We seek the biaxial strain in the (001) plane at which Ge2SiN4 (P2_1/m) has a band gap of 2.97 eV, within 0.02 eV. The calculations use LDA in GPAW with local orbitals. The search is limited to the settings 0, +0.8, +1.6 and +2.4 %.

The search begins at 0 %. This gives 3.08 eV.

An extreme setting was tried first. The value there is too high. Only one direction is left open. Setting +0.8 % is run next. It yields 2.96 eV.

The target of 2.97 eV is met within the tolerance. The search stops here.

Interpolated between runs, the exact target of 2.97 eV lies near +0.733 %.